Among 11 crystals that contain carbon, we seek one whose formation energy is −0.691 eV/atom, to within 0.050 eV/atom. Runs in CP2K with PBE give the formation energy candidate by candidate.

The volume per atom of each candidate is known from earlier calculations and appears below.

| candidate | structure | volume per atom (Å³) |
|---|---|---|
| TaC | P6_3/mmc | 13.0 |
| Hf4CN3 | Pm-3m | 11.8 |
| CrMoC2S2 | P2/m | 13.5 |
| Na6TeC | Pmmm | 33.3 |
| SrZrC4 | C2/m | 14.4 |
| MoC | zinc blende | 13.0 |
| Ta3Ge2PbC2 | Cmm2 | 20.4 |
| Si8GeSn2C5 | Cm | 15.8 |
| MoSiC2 | P-4m2 | 11.9 |
| Ge3C | R3m | 18.0 |
| HfTaC2 | P-3m1 | 12.4 |

Earlier results on crystals that contain carbon guide the selection. Where the volume per atom is larger, the formation energy is mostly higher as well.

The candidate CrMoC2S2 goes first and gives 0.497 eV/atom. That is too high, so the next candidate has a smaller volume per atom: MoSiC2, at 11.9 Å³. It gives 0.393 eV/atom. The value is too high. Next comes Hf4CN3, with a smaller volume per atom of 11.8 Å³, and it gives −1.720 eV/atom. No candidate is left to try in the range that matters. The rule guiding the search, together with the results so far, puts the volume per atom of the wanted crystal between 11.8 Å³ and 11.9 Å³. The closest value so far is −1.720 eV/atom, for Hf4CN3. The search ends here.